Screening crystals that contain mercury for a target formation energy

Among 11 crystals that contain mercury, we look for a formation energy of −2.1938 eV/atom, to within 0.0700 eV/atom, running LDA in CP2K 2026.2 for one candidate after another. Known values of the mean nearest-neighbour distance, from earlier calculations, for each candidate:

```
candidate         mean nearest-neighbour distance (Å)
Hg5TeS4 (I-4m2)                                  2.56
HgSiF6 (P4/mmm)                                  1.84
HgAs2O6 (P-31m)                                  1.90
HgSnF6 (P4/mmm)                                  2.02
HgGeF6 (P4/mmm)                                  1.91
Mg5HgS6 (P3m1)                                   2.45
Hg5Se4S (R3m)                                    2.60
Hg6Sn2TeSe7 (Pm)                                 2.81
ZnCdHgSe3 (Imm2)                                 2.53
Hg3SeS2 (P3m1)                                   2.54
HgPbI4 (R-3m)                                    3.08
```

Among crystals that contain mercury, earlier results show that a larger mean nearest-neighbour distance mostly goes with a higher formation energy, and the choice follows this.

First up: HgPbI4, with a formation energy of −0.7971 eV/atom.

Too high. Turning to a smaller mean nearest-neighbour distance, the next candidate is Mg5HgS6 (2.45 Å), which gives −1.2420 eV/atom.

With the value too high, HgGeF6 is tried next for its smaller mean nearest-neighbour distance of 1.91 Å. Result: −1.8978 eV/atom.

That is too high, so a crystal with a smaller mean nearest-neighbour distance is next: HgSiF6, whose mean nearest-neighbour distance is 1.84 Å. It gives −2.1896 eV/atom.

That matches the target of −2.1938 eV/atom, so this is the crystal the search was looking for. Total: four runs.